A net spin moment per atom of 0.493 μB, within 0.030 μB, is sought among 13 crystals of space group Fm-3m, calculating the candidates one by one with PBE+U in VASP.

The following table gives, for each candidate, the volume per atom obtained in earlier calculations.

```
candidate   volume per atom (Å³)
Ba2VIrO6                    12.9
Ba2NiWO6                    13.7
CrIn6Sn2O9                  17.1
LiTl2FeF6                   14.8
Rb2KCrF6                    18.2
Ba2CrSbO6                   13.6
Ba2VCrO6                    12.7
CsTl2FeF6                   21.4
MnCd6O8                     13.9
Cs2TlNiF6                   18.3
Gd6Cu16Ge7                  16.4
Rb3GdF6                     23.5
Rb2LiNiF6                   14.2
```

For crystals of space group Fm-3m, earlier results show that a larger volume per atom mostly goes with a larger net spin moment per atom, and this guides the choice. The search starts with Ba2NiWO6, which gives 0.000 μB. Since the result is too low, Cs2TlNiF6 is taken next, with its larger volume per atom of 18.3 Å³. It gives 0.124 μB. This result is too low, so a crystal with a larger volume per atom is taken next: CsTl2FeF6, with a volume per atom of 21.4 Å³. It gives 0.500 μB. The crystal sought is thus found, its value meeting the target of 0.493 μB within the tolerance.